**Which of the films that contain nitrogen has the minimum direct gap we need**

I went looking among 11 films that contain nitrogen for one with a minimum direct gap of 1.84 eV (tolerance 0.07 eV), running the unnamed code with PBEsol on one candidate after another.

The table below lists the mean nearest-neighbour distance of each candidate, which I took from earlier calculations.

```json
[
  {"candidate": "Sc3InN4(11-20)", "crystal structure": "R-3m", "film": "6.4 Å", "mean nearest-neighbour distance (Å)": 2.08},
  {"candidate": "ScAlGaN3(11-20)", "crystal structure": "P3m1", "film": "8.1 Å", "mean nearest-neighbour distance (Å)": 1.90},
  {"candidate": "ZrZnN2(11-20)", "crystal structure": "P3m1", "film": "6.5 Å", "mean nearest-neighbour distance (Å)": 1.94},
  {"candidate": "GaIn3N4(11-20)", "crystal structure": "R3m", "film": "8.6 Å", "mean nearest-neighbour distance (Å)": 2.03},
  {"candidate": "AlGa2N3(100)", "crystal structure": "Imm2", "film": "7.9 Å", "mean nearest-neighbour distance (Å)": 1.87},
  {"candidate": "In6PN5(10-10)", "crystal structure": "P31m", "film": "16.4 Å", "mean nearest-neighbour distance (Å)": 2.16},
  {"candidate": "Hf2CN4(10-11)", "crystal structure": "P-3m1", "film": "11.3 Å", "mean nearest-neighbour distance (Å)": 1.71},
  {"candidate": "ScN(110)", "crystal structure": "zinc blende", "film": "5.1 Å", "mean nearest-neighbour distance (Å)": 2.03},
  {"candidate": "Li5NCl2(11-20)", "crystal structure": "R-3m", "film": "3.6 Å", "mean nearest-neighbour distance (Å)": 2.04},
  {"candidate": "YSc2InN4(100)", "crystal structure": "I-4m2", "film": "9.3 Å", "mean nearest-neighbour distance (Å)": 2.21},
  {"candidate": "ZnCd3Ge4N8(010)", "crystal structure": "–", "film": "14 Å, Zn at the surface", "mean nearest-neighbour distance (Å)": 1.92}
]
```

Earlier results for films that contain nitrogen show that those with a larger mean nearest-neighbour distance mostly have a smaller minimum direct gap, so I used that to guide my choice.

I started with ScN(110), whose minimum direct gap came out at 1.54 eV.

As the last result was too low, the search moved to a smaller mean nearest-neighbour distance and took ZnCd3Ge4N8(010) (1.92 Å), giving 1.05 eV.

With ZnCd3Ge4N8(010) I ended up further from the target, which the rule of thumb didn't predict. Other factors besides mean nearest-neighbour distance must matter. I kept going. As the last result was too low, the search moved to a smaller mean nearest-neighbour distance and took Hf2CN4(10-11) (1.71 Å), giving 2.79 eV.

From a linear estimate based on the last two results, the target should be near a mean nearest-neighbour distance of 1.82 Å. The closest remaining candidate is AlGa2N3(100), at 1.87 Å, which gave 1.94 eV.

Joining the last two results with a straight line, I expected the target at a mean nearest-neighbour distance of roughly 1.89 Å. So I took ScAlGaN3(11-20) (1.90 Å) and got 1.85 eV.

So this one fits, and I did not need to look further.